**Screening crystals of three elements for band gap**

This section identifies which of 10 crystals of three elements has a band gap of 3.7 eV, within 0.2 eV. The band gap is calculated for one candidate at a time with HSE06 in VASP. A relaxation with PBEsol preceded these calculations and supplied the crystal structures.

Already known for all candidates is the mean atomic mass, shown in the table below.

| candidate | structure | mean atomic mass (u) |
|---|---|---|
| Ge2SnSe3 | P3m1 | 83.5 |
| ScAl5N6 | R3 | 22.0 |
| CaMn2Bi2 | P-3m1 | 113.6 |
| Sc2InN3 | P-3m1 | 41.1 |
| Cs2GeI6 | Fm-3m | 122.2 |
| In3P2N | P3m1 | 70.1 |
| MgAl2Se4 | spinel | 56.3 |
| Si3GeO8 | P321 | 23.7 |
| Sc3TaO7 | C222_1 | 38.9 |
| Ba3Ti2O7 | Fmm2 | 51.6 |

The choice of candidates rests on a trend seen in earlier results for crystals of three elements, where a higher mean atomic mass mostly comes with a smaller band gap.

The search begins with In3P2N, whose band gap comes out as 0.0 eV. This is too low, so a crystal with a lower mean atomic mass is taken next: ScAl5N6, whose mean atomic mass is 22.0 u. It gives 5.3 eV. Joining the two latest results by a straight line gives a mean atomic mass of roughly 36.5 u for the target. Among those left, Sc3TaO7 (38.9 u) is nearest, and its result is 5.0 eV. Since the result is too high, Ba3Ti2O7 is chosen next for its higher mean atomic mass (51.6 u). Its calculation yields 3.6 eV. This crystal thus meets the target of 3.7 eV within the tolerance and ends the search after four runs.